# Searching indium-doped crystals for a given substitution energy

Out of 13 indium-doped crystals, which one has a substitution energy of 0.48 eV, within 0.09 eV? We calculate substitution energy one candidate at a time with PET-OMat-S in UPET. Let's start from what we have: the change in volume per atom of every candidate, known from earlier calculations.

```
candidate	crystal structure	defect	change in volume (%)
W3Si5Ge	Cm	In-doped, cell of 27 atoms	2.48
Si4Ge3C	P-43m	In-doped, cell of 32 atoms	1.96
Ge2Sn4Te5Se	P3m1	In-doped, cell of 36 atoms	-0.61
BaBBiS4	P-1	In-doped, cell of 42 atoms	2.71
Zn2SiO4	I-42d	In-doped, cell of 42 atoms	1.66
ZnHgSn2Sb4	I-4	In-doped, cell of 32 atoms	-0.40
MoPb2	P6_422	In-doped, cell of 27 atoms	-0.81
Zn6TeS5	Cm	In-doped, cell of 24 atoms	3.30
ZnAl	R-3m	In-doped, cell of 32 atoms	2.25
AlGa3O6	Cm	In-doped, cell of 30 atoms	2.52
Zn2HgS3	P6_3mc	In-doped, cell of 36 atoms	0.10
Cd3TeSeS	P3m1	In-doped, cell of 36 atoms	0.60
SiGe	zinc blende	In-doped, cell of 54 atoms	1.16
```

Earlier results for indium-doped crystals show that those with a larger change in volume per atom mostly have a higher substitution energy. We can use that to guide the choice.

First up is In-doped Zn2HgS3: -0.66 eV. Since the result is below the target, we pick In-doped Si4Ge3C with its larger change in volume per atom of 1.96 %. That gives 0.56 eV. That's within the tolerance of the target, so we have found our crystal.